### Finding the biaxial strain in the (0001) plane at which HfW3C2 (P6_3/mmc) reaches a target volume per atom

The volume per atom of HfW3C2 (P6_3/mmc) is to reach 12.95 Å³, within 0.03 Å³, by a suitable choice of biaxial strain in the (0001) plane. Calculations with PET-OMAD-S in UPET find it. We may compute the crystal at -2, -1, 0, +1 and +2 % and at no other setting.

A first run at 0 % yields 13.18 Å³. With the value too high and given that stretching a crystal usually gives it more volume, the search moves to −2 %. Result: 12.93 Å³. This matches 12.95 Å³ within the tolerance, which ends the search.